This search runs through 12 crystals of space group Immm, one BEEF-vdW calculation in VASP 6.6.1 at a time, until a mean nearest-neighbour distance of 2.051 Å, within 0.020 Å, turns up. The following table gives the known mean atomic mass of each candidate.

| candidate | mean atomic mass (u) |
|---|---|
| Ti3CN2 | 30.6 |
| Hf3CN2 | 95.9 |
| Lu2TaN3O | 84.1 |
| V3CN2 | 32.1 |
| Sc2TaN3O | 47.0 |
| VPt2 | 147.0 |
| Y2TaN3O | 59.5 |
| La2TaN3O | 73.8 |
| VCu2 | 59.3 |
| VCo2 | 56.3 |
| TaAl2N3O | 41.8 |
| Zr3CN2 | 52.3 |

Earlier data on crystals of space group Immm suggest that the mean atomic mass and the mean nearest-neighbour distance rise together: a higher mean atomic mass mostly comes with a larger mean nearest-neighbour distance. The choice of candidates follows this. The search starts with Zr3CN2. Its mean nearest-neighbour distance is 2.310 Å. Since the value lies above the target, we choose V3CN2 for its lower mean atomic mass, 32.1 u. Its result is 2.038 Å. This is the crystal the search is after, found after two runs.